Finding the pressure that gives Ag5AsBr2 (R-3m) a target volume per atom

For Ag5AsBr2 (R-3m), the pressure is varied until the volume per atom reaches 21.40 Å³ within 0.03 Å³. All runs use PET-OMAD-S in UPET 0.3.1. The workflow accepts 0, 0.5, 1 and 1.5 GPa as settings and no others.

Starting at 0 GPa, the run returns 22.05 Å³. It is known that pressure lowers the volume per atom. As the value so far is too high, 0.5 GPa is the appropriate next setting. It yields 21.82 Å³. A straight line through the last two runs reaches the target at about 1.41 GPa. The nearest available setting is 1.5 GPa, which gives 21.40 Å³. This value is close enough to the target, and the search stops here.